To establish the isotropic strain that gives Cu (fcc) a volume per atom of 10.57 Å³, within 0.05 Å³, a series of r2SCAN calculations is run in the unnamed plane-wave code. Calculations are available only at -3, -2.5, -2, -1.5, -1, -0.5 and 0 %.

At 0 %, the starting point, the calculation gives 11.44 Å³. A stretched lattice has more volume per atom, as is known. As the value so far is too high, the search continues with -1.5 %, which produces 10.93 Å³. On a linear estimate from the last two points, the target would be met at about -2.56 %. A run at -2.5 %, the nearest setting available, gives 10.60 Å³. The result meets the target of 10.57 Å³ within the tolerance, so the search stops after three runs.